### Finding a crystal with a given density among crystals of space group I4/mmm

The search ran over 13 crystals of space group I4/mmm, looking for a density of 14.98 g/cm³ within 0.40 g/cm³. Candidates were calculated one after another with PBEsol in Quantum ESPRESSO. What we knew going in was the mean atomic mass of each candidate, shown below.

```
candidate,mean atomic mass (u)
NiW2,142.1
Pt2Si,139.4
CoNi2Si6,38.3
Sr3Hf2O7,61.0
Ba2ZnN2,73.6
Pb5Te4S,157.8
Hf2Ru3N5,73.0
TiAl2Mo,49.4
BaRh2P2,81.0
Hf4P4C,94.4
CsCuO,70.8
Hf3TiH8,49.3
Hf2TiC3,73.5
```

For crystals of space group I4/mmm, earlier results suggested that when the mean atomic mass was higher, the density was mostly higher too. That steered the choice. The first candidate was TiAl2Mo, and its density came out as 5.41 g/cm³. With the result below the target, we chose NiW2, which had a higher mean atomic mass at 142.1 u, and got 16.72 g/cm³. We drew a straight line through the last two points, which hit the target at a mean atomic mass of about 127.8 u. The closest remaining candidate was Pt2Si (139.4 u), and it came out at 15.18 g/cm³. This was the crystal we wanted, so we stopped there.